The question is which biaxial strain in the (0001) plane brings the strain normal to the plane of AlInO3 (R3m) to −0.90 %, within 0.20 %. It is answered with PW91 in SIESTA. The data set covers -2.4, -1.2, +1.2 and +2.4 % and no other settings.

At +2.4 %, the first run gives −1.88 %. The last value was too low. It is known that a crystal that is stretched in a plane usually gets thinner across it. The next run therefore uses −1.2 %, and the result is 0.91 %.

A linear estimate from the last two runs gives about +1.1 %. We run at the nearest setting, +1.2 %, and get −0.93 %. The result is within the tolerance, so no further run is needed.